The aim is to find the biaxial strain in the (110) plane at which Sr2ZrSnO6 (P4/m) has a strain normal to the plane of −0.3 %, within 0.1 %. The strain normal to the plane is calculated with PBEsol in SIESTA. Runs are possible only at the following settings: -1, -0.5, +0.5 and +1 %.

A first calculation at +1 % gives −0.6 %. The current value is too low. Since a crystal that is stretched in a plane usually gets thinner across it, the next run moves to −0.5 %, which gives 0.3 %.

Fitting a straight line to the last two results puts the target near +0.50 %. The run is made at +0.5 %, the nearest available setting, and gives −0.3 %. With this result inside the tolerance of the target, the search is complete.

For reference, the runs described above are listed below in order of execution.

| strain (%) | normal strain (%) |
|---|---|
| 1 | −0.6 |
| −0.5 | 0.3 |
| 0.5 | −0.3 |